Determination of the biaxial strain in the (001) plane that gave ZrHfO4 (P-4m2) the wanted strain normal to the plane

At which biaxial strain in the (001) plane does the strain normal to the plane of ZrHfO4 (P-4m2) come to -0.718 %, within 0.090 %? PBEsol calculations in VASP were used to find out. No runs could be made outside the settings -2, -1, +1 and +2 %.

Run one was done at +1 % and gave -0.397 %. It was known that a crystal that is stretched in a plane usually gets thinner across it. As the current value was too high, the search moved to +2 %, which gave -0.755 %.

This was within the tolerance, and the search ended after two runs. An interpolation between the runs put exactly -0.718 % at approximately +1.90 %.